Which of these 14 crystals of space group P6_3/mmc comes to a mean nearest-neighbour distance of 3.71 Å, within 0.04 Å? Each is calculated in turn with SevenNet-l3i5 using SevenNet. Each candidate's mean atomic mass is already available, as listed here.

\begin{tabular}{lr}
\hline
candidate & mean atomic mass (u) \\
\hline
Nd & 144 \\
YGaPt2 & 137 \\
Mg3Au & 67 \\
Ti2Sn & 71 \\
Mg2Sn & 56 \\
Nb3AlC2 & 55 \\
Fe2Pd & 73 \\
Nb2Al3C4 & 35 \\
Pd & 106 \\
ScMnO3 & 30 \\
MnSbO3 & 45 \\
MnAlNi & 47 \\
LiBiO2 & 62 \\
ScInO3 & 42 \\
\hline
\end{tabular}

For crystals of space group P6_3/mmc, previous calculations show a trend: the mean atomic mass and the mean nearest-neighbour distance mostly rise together. A higher mean atomic mass therefore suggests a larger mean nearest-neighbour distance.

Starting with Nb2Al3C4, we obtain a mean nearest-neighbour distance of 2.06 Å. Too low. The next candidate should have a higher mean atomic mass, so we take Nd (144 u). Its result is 3.69 Å. This result lies within the tolerance, which identifies the crystal being searched for.